Matching a wanted ionisation energy within films with (110) faces

The target is an ionisation energy of 4.77 eV, within 0.09 eV. The candidates are 12 films with (110) faces. Each is calculated in turn with MS2 in VASP. Before these calculations, the structures had been relaxed with r2SCAN.

The band gap of every candidate is known from earlier calculations. It is shown below.

| candidate | crystal structure | film | band gap (eV) |
|---|---|---|---|
| YAsO4(110) | I4_1/amd | 5.0 Å | 4.0 |
| CaSe(110) | rock salt | 6.2 Å | 1.5 |
| HfSnS4(110) | Imma | 10.4 Å | 1.4 |
| Na2Se(110) | antifluorite | 9.7 Å | 2.5 |
| NbBiO4(110) | Cmc2_1 | 7.6 Å | 2.6 |
| InN(110) | zinc blende | 10.6 Å | 0.4 |
| SnS2(110) | I-42d | 7.8 Å | 2.1 |
| InSb(110) | zinc blende | 6.9 Å | 0.2 |
| MgO(110) | zinc blende | 11.4 Å | 3.1 |
| InAgSe2(110) | I-42d | 13.1 Å | 1.1 |
| CdSe(110) | zinc blende | 4.4 Å | 2.1 |
| HgTe(110) | zinc blende | 11.5 Å | 0.4 |

The choice rests on earlier results for films with (110) faces. There, a larger band gap mostly comes with a higher ionisation energy.

We start with NbBiO4(110). The result is 6.85 eV. This is too high. So a crystal with a smaller band gap comes next. That is InN(110), with a band gap of 0.4 eV. It gives 5.24 eV. The value is too high. We choose InSb(110), whose band gap is smaller, at 0.2 eV. It returns 4.71 eV. The result meets 4.77 eV. So this crystal is the answer.